Which of 14 crystals of space group R3m has a volume per atom of 14.41 Å³, within 0.60 Å³? We answer this by calculating one candidate at a time with PET-OMat-S in UPET 0.3.1.

Each candidate is listed below with its mean atomic mass, which is known in advance.

```
candidate    mean atomic mass (u)
GaInCdO4                     51.6
B5SbAs4                      47.5
ZrTi2Nb2N5                   44.3
Al4GaP5                      33.3
Ga3Sb2As4P                   78.3
Ga3CoN                       56.4
ZnHgSe2                     106.0
Ti3Co8Mo                     59.3
TiNi9Mo2                     64.0
Al5SbAs4                     55.6
Ga5SbAs4                     77.0
GaSb3As4                     91.8
HfTi3P3C                     53.4
CdCu3SiSnO8                  41.3
```

Previous results for crystals of space group R3m suggest a rule we can use here: a higher mean atomic mass mostly comes with a larger volume per atom. We pick candidates accordingly. We begin with Al5SbAs4. Result: 24.80 Å³. Too high. The next candidate should have a lower mean atomic mass, so we take CdCu3SiSnO8, whose mean atomic mass is 41.3 u. Result: 11.66 Å³. From a linear estimate through the two most recent results, the target should lie at a mean atomic mass of about 44.3 u. The next candidate is ZrTi2Nb2N5, with 44.3 u, and it gives 10.68 Å³. ZrTi2Nb2N5 does not follow the rule of thumb: its result lies further from the target. This shows that the mean atomic mass is not all that matters. The search continues. We are below the target and go to a higher mean atomic mass: the calculation for GaInCdO4, with a mean atomic mass of 51.6 u, yields 13.31 Å³. A straight line through the last two results puts the target at a mean atomic mass of about 54.7 u. Of the remaining candidates, HfTi3P3C (53.4 u) comes nearest. It gives 14.71 Å³. Hence this crystal is the one we set out to find, and the search ends.